We look for the biaxial strain in the (111) plane that brings the maximum zone-centre phonon frequency without LO shift of AlNi (CsCl type) to 312.6 cm⁻¹, within 1.0 cm⁻¹, calculating each setting with PBE in CP2K 2026.2. Only the settings 0, +1.5, +3 and +4.5 % are available, so the search is limited to these values.

At 0 %, the first result is 292.9 cm⁻¹. The value from the first run, made at the extreme setting, is too low. With only one direction left, we take +3 % next. The result is 307.6 cm⁻¹. From the last two runs, a linear estimate points to +4.0 %. Rounding to the nearest available setting, we run at +4.5 % and obtain 313.1 cm⁻¹. The value lies within the tolerance of the target, so no further runs are needed.